At which pressure does the change in volume per atom of MgCd2S3 (P6_3mc) reach -8.117 %, within 0.300 %? This was determined by r2SCAN calculations in VASP 6.6.1. Calculations are available only at 1.5, 3, 4.5 and 6 GPa.

The value obtained at 4.5 GPa, the starting point, is -6.266 %. Being above the target, the first value does not by itself indicate how to proceed, so 1.5 GPa is tried next and gives -2.328 %.

A straight line through the last two runs reaches the target at about 5.9 GPa. The nearest available setting, 6 GPa, gives -7.968 %. The result is within the tolerance, so no further runs are needed. The search required three runs in total.